**Finding the biaxial strain in the (001) plane that gives ZrNbCN (P4/mmm) a target density**

We want the density of ZrNbCN (P4/mmm) to come to 7.55 g/cm³, give or take 0.01 g/cm³, and we look for the biaxial strain in the (001) plane that does this. Each run is a PBEsol calculation in SIESTA 5.4.2. Keep in mind that runs are possible only at -0.5, 0, +0.5 and +1 %.

The starting run at -0.5 % comes out at 7.61 g/cm³. So far the result is too high. We know that stretching a crystal usually lowers its density, and this tells us which side to move to. The next setting is +0.5 %, and it gives 7.49 g/cm³.

A straight line through the last two runs reaches the target at about 0.00 %. The nearest setting available is 0 %, and it gives 7.55 g/cm³. That is within the tolerance, and the search ends here.